At which share of Pd replaced by Ag does the lattice parameter b of Co5Pd2 (R-3m) come to 2.612 Å, within 0.001 Å? This is found out here by a series of calculations with PBE, carried out in the unnamed code. For this question, the settings at which runs can be carried out are 0, 25, 50, 75 and 100 %, and no others.

First, the calculation is run at 50 %, giving 2.633 Å. Since the value is too high and the right direction is not yet known, a second run is made at 25 %. This gives 2.621 Å. The next setting is found with a straight line through the last two runs, which meets the target at about 6 %. At 0 %, the nearest setting available, a value of 2.612 Å is obtained. The target is reached at 0 % with 2.612 Å, and no further runs are needed.